This search looked for a crystal among 12 crystals that contain selenium whose transverse speed of sound came to 2.449 km/s within 0.030 km/s, calculating each candidate in turn with PET-MAD-S 1.6 in UPET 0.3.1. Values of the volume per atom, taken from earlier calculations, were available for all candidates and are listed below.

| candidate | volume per atom (Å³) |
|---|---|
| Mg4Ga2Ag2Se3S5 (P1) | 23.4 |
| ZnHg4Se5 (R3m) | 28.3 |
| Ba2Se3S (P1) | 32.7 |
| ZnCdHg2SeS3 (Pmm2) | 24.9 |
| Zn4TeSeS2 (Amm2) | 22.5 |
| MoTeSe (Pmn2_1) | 21.7 |
| Zn4CdSe2S3 (R3m) | 22.0 |
| Pb2SeS (P4/mmm) | 28.2 |
| MgAg2GeSe4 (I-4) | 25.8 |
| InCuSe2 (P-4m2) | 24.6 |
| Mg4CdSe4S (Imm2) | 26.1 |
| Zn6Cd2SeS7 (Cm) | 21.4 |

Among crystals that contain selenium, a larger volume per atom had mostly gone with a lower transverse speed of sound in earlier results, and the candidates were chosen accordingly.

The first candidate, Pb2SeS, gave a transverse speed of sound of 1.795 km/s. The value lay below the target. Mg4Ga2Ag2Se3S5, with a smaller volume per atom of 23.4 Å³, was calculated next and gave 2.215 km/s. Since the value was below the target, the search moved to a smaller volume per atom with MoTeSe, at 21.7 Å³, which gave 2.997 km/s. The linear estimate from the last two results pointed to a volume per atom of about 22.9 Å³, and Zn4TeSeS2, whose volume per atom was 22.5 Å³, came closest of the remaining crystals. It gave 2.463 km/s. The result matched the target of 2.449 km/s within the tolerance, so this crystal was the one sought.